The target is a shear modulus of 59.1 GPa, within 2.0 GPa, among 10 crystals that contain oxygen. We evaluate the candidates singly with SevenNet-l3i5 in SevenNet 0.13.0.

Each candidate already has a calculated volume per atom, shown in the table.

| candidate | structure | volume per atom (Å³) |
|---|---|---|
| MgZnRh4O8 | F-43m | 11.6 |
| ZrSiO4 | Cmmm | 10.7 |
| Mg2Zn2Cd2SO5 | Cm | 15.1 |
| BaHf2PbO6 | Pmm2 | 14.7 |
| Ba2SrNb3O9 | P4/mmm | 14.1 |
| Cd2HgO3 | Cm | 17.5 |
| K2NaLiTa4O12 | Amm2 | 12.9 |
| La4B2NO4 | Cm | 14.6 |
| LuGa2BiO6 | P-3m1 | 13.0 |
| SiGeSnPbO8 | Imm2 | 11.1 |

Among crystals that contain oxygen, a larger volume per atom mostly goes with a lower shear modulus, according to earlier results. The search uses this to pick the next candidate. We begin with Mg2Zn2Cd2SO5, which gives 28.4 GPa. The result falls short of the target. We therefore pick LuGa2BiO6, whose volume per atom is smaller at 13.0 Å³, and obtain 59.0 GPa. It is the crystal the search is after, so no further candidate is checked.